I have 12 crystals that contain selenium to choose from, and I want one with a density of 7.254 g/cm³ within 0.200 g/cm³. I compute the density for one candidate at a time, with PBEsol in VASP.

The candidates are listed below with their known values of mean atomic mass.

| candidate | structure | mean atomic mass (u) |
|---|---|---|
| Li3TlSe3 | Pm-3m | 66.02 |
| PbSe | rock salt | 143.09 |
| Fe2Se3 | R-3c | 69.72 |
| Cd3Hg2Se3S2 | R3m | 103.94 |
| Hg4TeSeS2 | P-4m2 | 134.13 |
| HfTa3Se8 | I-42m | 112.76 |
| Mg3Zn2Se5 | C2/m | 59.85 |
| HgSnSe2 | R-3m | 119.31 |
| Zn2Be3Cd2Se7 | R3m | 66.82 |
| Hg3Pb2SeS4 | Imm2 | 122.34 |
| LuSe | zinc blende | 126.97 |
| MgCd2SeS2 | Imm2 | 65.37 |

Earlier results for crystals that contain selenium indicate that the density tends to be higher when the mean atomic mass is higher, so I chose candidates with this in mind.

1. First I calculated PbSe, and the density is 8.359 g/cm³.
2. The value is above the target. I therefore chose Hg3Pb2SeS4, with its lower mean atomic mass of 122.34 u, and got 6.878 g/cm³.
3. A straight line through the last two results puts the target at a mean atomic mass of about 127.61 u. Of the remaining candidates, LuSe comes nearest (126.97 u), and it gives 7.206 g/cm³.

This crystal meets the target of 7.254 g/cm³, and I stopped the search here.